The task is to find the pressure at which MgZnSe2 (R-3m) has a density of 5.213 g/cm³, within 0.006 g/cm³. The runs use PBE in VASP. The calculations can be done at 0, 0.5, 1 and 1.5 GPa and at no other setting.

Start at 0 GPa. Result: 5.100 g/cm³. Because pressure raises the density and the current value is too low, the next setting to try is 1 GPa. This yields 5.176 g/cm³. Draw a straight line through the last two results. It meets the target at roughly 1.49 GPa. Next run: 1.5 GPa, giving 5.213 g/cm³. The result is close enough to the target 5.213 g/cm³. No further run is needed.